The target is a mean nearest-neighbour distance of 2.0887 Å for CrWN2 (Pmm2), with a tolerance of 0.0020 Å. We vary the biaxial strain in the (001) plane and compute each setting with r2SCAN in VASP. The setup permits runs at -1.6, -0.8, 0, +0.8 and +1.6 %. No intermediate or further settings enter the calculation.

The first run, at -0.8 %, gives 2.0966 Å.

So far the value is too high. We know that stretching a crystal usually moves its atoms apart. The next run therefore uses -1.6 % and returns 2.0877 Å. This lies within the tolerance, and the search ends after two runs.